At what pressure does the lattice parameter c of SrTiGa2Pt2 (Imm2) reach 7.233 Å, within 0.005 Å? This is determined by calculations with PET-OMAD-S in UPET. The available settings are limited to 0, 0.5, 1 and 2 GPa, and no runs can be made at other values.

The initial run at 1 GPa gives a value of 7.210 Å. As pressure usually shortens the lattice parameters, and the present result is too low, the setting 0.5 GPa lies on the appropriate side. Its run gives 7.234 Å. The result lies within the tolerance of the target value, so the search is complete after two runs. Interpolating between the runs gives about 0.521 GPa for a value of exactly 7.233 Å.